Goal for GeSn4Te4Se (R3m): find the biaxial strain in the (0001) plane at which its mean nearest-neighbour distance reaches 3.0072 Å, within 0.0030 Å. We calculate this with PET-OMAD-S in UPET. The available settings are limited to -1.2, 0, +1.2 and +2.4 %, and the answer must be sought among these.

At +2.4 % the first run comes out at 3.0413 Å. +1.2 % is the next setting to try, since the current value is too high and stretching a crystal usually moves its atoms apart. It comes out at 3.0259 Å. Drawing a straight line through the last two points puts the target near -0.3 %. So next is 0 %: 3.0085 Å. That matches 3.0072 Å within the tolerance. Search finished.